In this protocol the formation energy of 13 crystals that contain arsenic is calculated one crystal after the other with SevenNet-0+D3(BJ) in SevenNet 0.13.0 until one of them reaches −0.516 eV/atom within 0.050 eV/atom.

The table below gives, for each candidate, the volume per atom obtained in earlier calculations.

| candidate | structure | volume per atom (Å³) |
|---|---|---|
| Al2Ga2SbAs3 | R3m | 24.3 |
| Ga3InAs4 | Cm | 24.3 |
| AuBiAsI | R3m | 33.4 |
| Ga5Sb4As | Imm2 | 27.4 |
| ZnAl2SiAs4 | I-42m | 22.2 |
| Sb3As5O12 | P1 | 16.2 |
| Ga2AsP | R3m | 21.4 |
| Sb2As2Te3Se3 | Cm | 26.7 |
| As2Se3 | P2_1/c | 23.4 |
| Li6LaYAs4 | P2/m | 17.6 |
| CdGeAs2 | I-42d | 25.3 |
| Al2AsP | P-4m2 | 21.5 |
| ScAsO4 | I4_1/amd | 11.7 |

The choice of candidate follows a trend seen in earlier results for crystals that contain arsenic: where the volume per atom is larger, the formation energy is mostly higher as well.

The calculation for Sb2As2Te3Se3, the first candidate, yields −0.139 eV/atom. Because the last result is too high, we move to As2Se3, whose volume per atom of 23.4 Å³ is smaller. The calculation yields −0.128 eV/atom. The result for As2Se3 moved away from the target, contrary to the rule of thumb, so the volume per atom is evidently not the only factor. The search continues nonetheless. To bring the value down toward the target, a crystal with a smaller volume per atom is chosen next: Al2AsP, at 21.5 Å³, which gives −0.512 eV/atom. The crystal therefore matches the target within the tolerance and is the one the search was looking for.